The share of Sn replaced by Al is varied until the density of states near the Fermi level of SrLiSn (P6_3/mmc) equals 0.22 states/eV per atom to within 0.02 states/eV per atom. Each run is a calculation with PBEsol in SIESTA. Calculations are available only at the following settings: 0, 25, 50 and 75 %.

At 25 %, the starting point, the calculation returns 0.30 states/eV per atom.

The result lies above the target. To establish which way the value moves, a further run is made at 75 %. It yields 0.59 states/eV per atom.

From the last two points, a linear estimate puts the target at roughly 11 %. Using 0 %, the nearest available setting, the calculation gives 0.23 states/eV per atom.

The deviation from 0.22 states/eV per atom is within the tolerance. The search is therefore complete after three runs.